Calculations with PET-OMat-S in UPET 0.3.1 are used to identify the biaxial strain in the (001) plane that brings the volume per atom of FeAl2O4 (spinel) to 10.123 Å³, within 0.007 Å³. The set of permitted settings comprises 0, +0.75, +1.5 and +2.25 % and nothing beyond these.

The search begins at 0 %, where the result is 9.987 Å³. The result so far is too low. The relation that stretching a crystal usually gives it more volume determines the side on which the search continues, and the calculation at +1.5 % yields 10.081 Å³.

A straight line fitted to the last two values meets the target at approximately +2.17 %. The run at +2.25 %, the setting closest to this estimate, returns 10.123 Å³. With this result the target of 10.123 Å³ is met within the tolerance, and the search is complete.